**Which of the crystals of three elements reaches a given formation energy**

Among 13 crystals of three elements, we look for one with a formation energy of −3.1256 eV/atom within 0.1000 eV/atom, calculating the formation energy with PBE in VASP for one candidate at a time.

The table below lists the known mean atomic mass of every candidate.

| candidate | mean atomic mass (u) |
|---|---|
| ZrCo6Mo (Pmm2) | 68 |
| Hf9FeW4 (P6_3/mmc) | 171 |
| Hf2Ti3O10 (R-3m) | 44 |
| DyFe9Pb2 (P4/mbm) | 90 |
| VBiO3 (P4mm) | 62 |
| LaGaSe3 (Imma) | 89 |
| RbAuSe (Cmcm) | 120 |
| Nd3Co2Si3 (Cmcm) | 79 |
| Hf5CoSn3 (P6_3/mcm) | 145 |
| GaIn3Sb4 (P-43m) | 113 |
| Sc2GaBi3 (P-6m2) | 131 |
| Ga5AsP4 (R3m) | 55 |
| HfTiO4 (P-4m2) | 48 |

Earlier results establish a rule that holds for crystals of three elements: the mean atomic mass and the formation energy mostly rise together. This rule steers the search.

1. The search starts at Sc2GaBi3, whose formation energy is −0.3085 eV/atom.
2. Since the result is too high, the next candidate has a lower mean atomic mass. We choose Hf2Ti3O10 (44 u) and obtain −3.0438 eV/atom.

With this value within the tolerance, the search has found its crystal after two runs.